Sought here is a crystal among 13 crystals of space group Cm that contain nitrogen with a band gap of 0.595 eV, within 0.090 eV. Values come from PBE in GPAW 26.7.0, one candidate at a time. Geometries come from an earlier relaxation with PBEsol.

Each candidate's mean atomic mass is known in advance and listed below.

| candidate | mean atomic mass (u) |
|---|---|
| TiMoCN | 42 |
| In2AsN | 80 |
| AlGa2BN4 | 29 |
| ZrHf5Ga2N2 | 115 |
| ZrGePb2N4 | 79 |
| Sc2Al3Ga2N7 | 29 |
| YSc4Ga2N7 | 36 |
| Zr2N2O | 45 |
| Sc2AlGaN4 | 30 |
| YAl2GaN4 | 34 |
| Y2Al3GaN6 | 34 |
| AlB3PN3 | 17 |
| HfSiGeN4 | 48 |

The choice is guided by earlier results for crystals of space group Cm that contain nitrogen: where the mean atomic mass is higher, the band gap is mostly smaller.

The first candidate is TiMoCN, and its band gap comes out as 0.000 eV. With the value too low, AlGa2BN4 is tried next for its lower mean atomic mass of 29 u. Result: 2.916 eV. Linear estimate: a mean atomic mass near 39 u. The closest remaining candidate is YSc4Ga2N7 at 36 u, which yields 0.623 eV. With a result matching 0.595 eV, this crystal is the one looked for. It took three runs.